## A crystal of required Debye temperature, sought among crystals that contain magnesium

The task is to find, among 14 crystals that contain magnesium, one with a Debye temperature of 676.74 K to within 20.00 K. Candidates are calculated one by one with PET-MAD-S 1.6 in UPET 0.3.1.

Values of the mean nearest-neighbour distance from earlier calculations are given for each candidate in the table below.

| candidate | structure | mean nearest-neighbour distance (Å) |
|---|---|---|
| MgSc3Ag4 | Im-3m | 2.9484 |
| MgCu7Se2S6 | P3m1 | 2.2655 |
| Mg2ZnCdSe4 | Cm | 2.5250 |
| Mg2TaN3 | C2/m | 2.1314 |
| Mg2Zn2TeSeS2 | Pm | 2.4476 |
| Mg10Al3Sn | Cm | 2.8714 |
| Mg5Hg3SeS7 | P3m1 | 2.4868 |
| Mg4Ga2Ag2Se7S | Pm | 2.4453 |
| Mg4TeS3 | Cm | 2.4964 |
| MgBe7C4 | P-43m | 1.9172 |
| Mg3AlBS6 | Pmn2_1 | 2.1581 |
| Mg2CdHg2Te5 | C222 | 2.8131 |
| Mg4TeS3 | P3m1 | 2.4873 |
| Mg2CdC3N6 | C2/m | 1.4828 |

Among crystals that contain magnesium, a larger mean nearest-neighbour distance has mostly gone with a lower Debye temperature in earlier results, and the choice is guided by this.

The search begins with MgBe7C4, which gives 1239.78 K.

The value lies above the target, so Mg2CdHg2Te5, whose mean nearest-neighbour distance of 2.8131 Å is larger, is calculated next, giving 140.35 K.

From the last two results, a linear estimate suggests a mean nearest-neighbour distance of about 2.3760 Å. The remaining candidate nearest to this is Mg4Ga2Ag2Se7S (2.4453 Å), giving 230.60 K.

With the result below the target, Mg2TaN3 follows, having a mean nearest-neighbour distance of 2.1314 Å, which is smaller. Its result is 676.85 K.

With the target of 676.74 K met within the tolerance, the search ends here, after four runs, with this crystal.